This memo describes a search for the share of O replaced by F at which HfO2 (rutile) has a lattice parameter a of 4.865 Å, with a tolerance of 0.009 Å. The calculations use r2SCAN in GPAW. Calculations are available only at the following settings: 0, 6.25, 12.5 and 25 %.

A first calculation at 25 % yields 5.069 Å.

The first run used the setting at one end of the available range, and its result was too high. Only settings on one side therefore remain, and the next run uses 6.25 %. It gives 4.864 Å.

This meets the tolerance, and the search is complete after two runs.